This section determines the strain along [100] under uniaxial stress that brings the transverse strain of RbTiCuN2 (P-4m2) to 0.8 % within 0.1 %. The calculations use r2SCAN in VASP. Our calculations admit no settings other than -3, -1.5, +1.5 and +3 %.

A first calculation at +3 % returns -0.8 %. The value so far is too low. Since a crystal that is stretched in one direction usually shrinks across it, the next run moves to -1.5 %, which gives 0.4 %. Drawing a straight line through the last two results, we expect the target at about -3.0 %. The nearest setting we can use is -3 %, which yields 0.8 %. The value falls within the tolerance, which concludes the search.